## Biaxial strain in the (0001) plane as a means of setting the mean nearest-neighbour distance of Hf2NbCr2N5 (R3m)

Using VASP 6.6.1 with LDA, we determine the biaxial strain in the (0001) plane at which the mean nearest-neighbour distance of Hf2NbCr2N5 (R3m) comes to 2.092 Å, allowing a tolerance of 0.001 Å. Runs are limited to -3, -2, -1 and 0 %, and no intermediate settings are available.

At 0 %, the starting point, the result is 2.115 Å.

Physically, stretching a crystal usually moves its atoms apart. As the value so far is too high, the next run was made with −1 %, which yields 2.107 Å.

Drawing a straight line through the two most recent points gives about −2.9 % for the target. The closest setting we can use is −3 %, and it yields 2.092 Å.

The deviation from the target is now within the tolerance. In all, three runs were made.